### Picking a crystal with a set maximum zone-centre phonon frequency without LO shift from crystals of space group I-4m2

This brief searches 11 crystals of space group I-4m2 for one whose maximum zone-centre phonon frequency without LO shift is 934 cm⁻¹, to within 20 cm⁻¹. Each candidate is calculated in turn with SevenNet-0, using SevenNet.

Earlier calculations give the volume per atom for every candidate, as shown in the table.

| candidate | volume per atom (Å³) |
|---|---|
| Ti2SiGeO8 | 10.42 |
| Zn3TeS2 | 23.14 |
| AlIn6As7 | 28.66 |
| ZrGeO4 | 13.02 |
| HfNiPtSi2 | 14.91 |
| GaIn2P3 | 24.43 |
| Mg3Te2Se | 31.71 |
| Cd5TeSe2S2 | 29.55 |
| TiTaO4 | 12.62 |
| HfNiIrSi2 | 14.67 |
| ErNbO4 | 14.98 |

Within crystals of space group I-4m2, those with a larger volume per atom have mostly shown a lower maximum zone-centre phonon frequency without LO shift in earlier results, and this guides the search. The search begins with HfNiPtSi2. Its maximum zone-centre phonon frequency without LO shift is 566 cm⁻¹. The result lies below the target. The next candidate therefore has a smaller volume per atom: TiTaO4, at 12.62 Å³, which gives 508 cm⁻¹. Contrary to the rule of thumb, TiTaO4 took the value further from the target. The volume per atom is clearly not all that counts, and the search continues. To bring the value up, the search moves to a smaller volume per atom. With 10.42 Å³, Ti2SiGeO8 is chosen, and it gives 930 cm⁻¹. The search is complete. The 930 cm⁻¹ found for Ti2SiGeO8 lies within the tolerance.